We search for the strain along [0001] under uniaxial stress that brings the uniaxial stress of CuPt (R-3m) to 1.24 GPa within 0.30 GPa, using MEAM in LAMMPS. Runs are available at -2, -1, +1 and +2 % and at no other setting.

At -1 %, the first calculation yields -1.34 GPa. With the value too low, the study turns to the side that the physics favours, because more stretching needs more tensile stress. It runs +1 % and obtains 1.30 GPa. The setting +1 % gives 1.30 GPa and so meets the target. We stop after two runs. Interpolating between the runs, we expect exactly 1.24 GPa at about +0.95 %.